Among 10 crystals that contain bismuth, one with an elastic constant C12 of 65 GPa to within 4 GPa is sought. Each candidate in turn is calculated with PBEsol in the unnamed code. From earlier calculations, the volumes per atom of the candidates are as follows.

| candidate | structure | volume per atom (Å³) |
|---|---|---|
| LaScFeBiO6 | R3 | 12.76 |
| Ba2FeBiO6 | Fm-3m | 14.00 |
| Th2BiIO2 | P4mm | 21.98 |
| GaIn2Bi3 | I-4m2 | 35.82 |
| TlBiS2 | P6_3/mmc | 26.12 |
| ThBiTe | P4/nmm | 30.15 |
| K3Bi | Fm-3m | 39.05 |
| LaSc2BiO6 | R3 | 13.32 |
| LiBiO3 | R-3c | 11.95 |
| Gd4BiSbO4 | P4/mmm | 19.91 |

Among crystals that contain bismuth, a larger volume per atom has mostly gone together with a lower elastic constant C12 in earlier results, and the choice of candidates follows this trend.

1. For LaScFeBiO6, the first candidate, the calculated elastic constant C12 is 124 GPa.
2. To bring the value down, a crystal with a larger volume per atom is needed. TlBiS2, with 26.12 Å³, gives 35 GPa.
3. A linear estimate from the last two results places the target near a volume per atom of 21.62 Å³. The closest remaining candidate is Th2BiIO2, at 21.98 Å³, which yields 58 GPa.
4. The last two results, joined by a straight line, point to a volume per atom of about 20.72 Å³. The next candidate is Gd4BiSbO4, whose volume per atom of 19.91 Å³ comes closest, and it gives 66 GPa.

With this result the search is complete after four runs, and this crystal is the one sought.